Which of the point defects in crystals that contain oxygen has the wanted defect formation energy

The question is which of 11 point defects in crystals that contain oxygen has a defect formation energy of 8.80 eV, within 0.20 eV. We calculate the defect formation energy with LDA in the unnamed plane-wave code, one candidate at a time. We can start from what earlier calculations tell us, namely the outward shift of the neighbours of each candidate:

```
candidate   crystal structure                                               defect  mean outward shift of neighbours (Å)
BaTaNb2O6                Amm2  O vacancy (next to 2 Nb and 2 Ta), cell of 29 atoms                                   0.0
La3LuO6                    Cm            O vacancy (site 5 of 6), cell of 29 atoms                                   0.0
ScZnInO4                  R3m                  Zn-on-In antisite, cell of 28 atoms                                   0.0
LiTiPO5                  Pnma            O vacancy (site 1 of 4), cell of 31 atoms                                  -0.2
Ti2NbWO8                   Pm            O vacancy (site 4 of 8), cell of 23 atoms                                   0.0
YBiTeO2                  I4mm                          Y vacancy, cell of 24 atoms                                   0.1
Al3GaO6                    R3           Al vacancy (site 3 of 3), cell of 39 atoms                                   0.2
Ba2ZrTiO6                P4mm           O vacancy (next to 2 Zr), cell of 39 atoms                                   0.0
Hf3Ti3N4O6               Amm2           O vacancy (next to 4 Ti), cell of 47 atoms                                   0.1
Ta3NbO10                   Pm           O vacancy (site 3 of 10), cell of 27 atoms                                   0.0
Y2Ru2O7                 Fd-3m            O vacancy (next to 4 Y), cell of 43 atoms                                   0.1
```

We can lean on what is known for point defects in crystals that contain oxygen. There, those with a larger outward shift of the neighbours have mostly shown a higher defect formation energy, and this guides the choice.

The first candidate is the O vacancy in Ta3NbO10, which gives 6.31 eV. The value is below the target, so we move to the Y vacancy in YBiTeO2, with its larger outward shift of the neighbours of 0.1 Å. It gives 8.83 eV. That is within the tolerance, so this crystal is the one we were looking for, found after two runs.